The question addressed here is what pressure gives LaAsO4 (I4_1/amd) a change in volume per atom of -5.2 %, to within 0.3 %. Each step is a calculation with LDA, carried out in VASP 6.6.1. The available settings are limited to 4, 8, 12 and 16 GPa.

The first run, at 16 GPa, gives -9.2 %. An undershoot at the very first run, which used the outermost setting, leaves a single direction open. Moving one step in that direction, to 8 GPa, gives -5.2 %. As this is close enough to the target of -5.2 %, no further runs were needed.